# Setting the film height of GaIn3Se3S (single layer) by biaxial strain in its plane

The goal is the biaxial strain in its plane at which GaIn3Se3S (single layer) has a film height of 5.275 Å, to within 0.006 Å. Each run uses r2SCAN in the unnamed plane-wave code. Calculations can be done for -1.5, -0.75, 0, +0.75 and +1.5 % and for no other setting.

The first setting tried is 0 %. It yields 5.215 Å. The result lies below the target. Which way to move is not yet clear, so a second run follows at -1.5 %. It gives 5.279 Å. That is within the tolerance, so no further run is needed. Total: two runs. An interpolation between runs puts exactly 5.275 Å at about -1.406 %.